This search sought the pressure giving ZnPt2Sn (F-43m) a volume per atom of 15.321 Å³, within 0.060 Å³. All runs used PBEsol with VASP 6.6.1. Runs were possible only at 0, 4, 8, 12 and 16 GPa.

The first run, at 0 GPa, gave 16.299 Å³. It is known that pressure lowers the volume per atom. Because the current value was too high, 4 GPa was chosen next. It gave 15.925 Å³. From a straight line through the last two points, the target lay at about 10.5 GPa. A run at the nearest available setting, 12 GPa, returned 15.300 Å³. The tolerance was met at this point, and the search for 15.321 Å³ was complete.